**Finding a crystal with a given maximum zone-centre phonon frequency without LO shift among crystals that contain oxygen**

Our goal is a crystal with a maximum zone-centre phonon frequency without LO shift of 679.58 cm⁻¹, allowing 20.00 cm⁻¹ either way. There are 11 crystals that contain oxygen to choose from, and each calculation, done with rev-vdW-DF2 in VASP, covers one of them.

Here is the volume per atom of each candidate, taken from earlier calculations.

| candidate | volume per atom (Å³) |
|---|---|
| SnPb3O6 (R3) | 16.6 |
| InPO3 (R3m) | 11.9 |
| CoO2 (CdI2 type) | 9.5 |
| CdGeO2 (P4mm) | 14.4 |
| BaO (P4/nmm) | 20.7 |
| GeO (P4/nmm) | 14.3 |
| WSeO (P-6m2) | 15.7 |
| BiBrO (P4/nmm) | 21.2 |
| Cd3H4O5 (P-3m1) | 10.8 |
| MgSnO3 (R3m) | 14.0 |
| LiSbO2 (P4mm) | 14.6 |

To choose the next candidate, we use a trend from earlier results for crystals that contain oxygen: where the volume per atom is larger, the maximum zone-centre phonon frequency without LO shift is mostly lower.

First up is BiBrO, with a result of 450.03 cm⁻¹.

Being below the target, the result points to a smaller volume per atom. For BaO (volume per atom 20.7 Å³), the calculation gave 310.39 cm⁻¹.

Contrary to what we expected, BaO is further from the target. Clearly, more than the volume per atom matters. Since the result is too low, SnPb3O6 comes next. Its volume per atom of 16.6 Å³ is smaller. The calculation gives 558.35 cm⁻¹.

From the last two results, a straight line points to a volume per atom of about 14.6 Å³. Among those left, LiSbO2 is closest with 14.6 Å³. The calculation gives 524.99 cm⁻¹.

The value for LiSbO2 went the wrong way. This shows that the volume per atom is only a rough guide. Being below the target, the result points to a smaller volume per atom. For MgSnO3 (volume per atom 14.0 Å³), the calculation gave 692.90 cm⁻¹.

The result is close enough, so the search can stop here with this crystal.